The effective hole mass should be 1.685 mₑ, within 0.060 mₑ. Candidates: 10 crystals of three elements, calculated in turn with LDA in Quantum ESPRESSO. From earlier calculations, the band gap of each candidate is known:

```
candidate	structure	band gap (eV)
Ga3AlAs4	R3m	0.67
CdPbSe2	P-4m2	0.56
SrMg2Sb2	P-3m1	0.83
Mg4CdO5	Immm	2.41
ZnCdSe2	P-4m2	0.67
PNO	I2_12_12_1	5.02
AlGaO3	R3c	4.16
HfCdN2	I4_1/amd	0.64
LiHO	P4/nmm	4.23
TiPdGe	half-Heusler	0.75
```

Earlier results for crystals of three elements show that those with a larger band gap mostly have a larger effective hole mass. This guides the choice of the next candidate.

Starting with ZnCdSe2: 0.152 mₑ. Too low. LiHO, whose band gap is 4.23 eV, is larger in band gap and gives 1.667 mₑ. That is within the tolerance around the target of 1.685 mₑ, so this crystal is the answer. The search took two runs.